**Setting strain along [1-100] under uniaxial stress to reach a chosen density in TaNb4VN6 (P-6)**

For TaNb4VN6 (P-6), the question is which strain along [1-100] under uniaxial stress yields a density of 8.750 g/cm³, within 0.006 g/cm³. The answer is sought through PBEsol calculations performed with VASP 6.6.1. The runs were restricted to -1, 0, +1 and +2 %, and no other settings can be evaluated.

Starting at +1 %, the value obtained is 8.709 g/cm³. At this stage the result is too low. It is known that stretching a crystal usually lowers its density. The search therefore moves to 0 %, where the value is 8.750 g/cm³. The target is thereby reached within the tolerance, which ends the search after a total of two runs.